The aim is to find the thickness of a film with (010) faces that brings the electron affinity of InAgS2 (Pna2_1) to 4.63 eV, to within 0.04 eV. Each run is a calculation with r2SCAN in the unnamed code. Calculations are available only at 4.1, 8.2, 12.3 and 16.3 Å.

The search begins at 16.3 Å, which gives 4.70 eV. At the first setting, which lies at the edge of the range, the value was too high. The search continues on the only side left, with 8.2 Å, and the result is 4.45 eV. With the target between the results at 8.2 Å and 16.3 Å, 12.3 Å is chosen next, between the two. It yields 4.60 eV. The target is reached within the tolerance, and the search finishes here.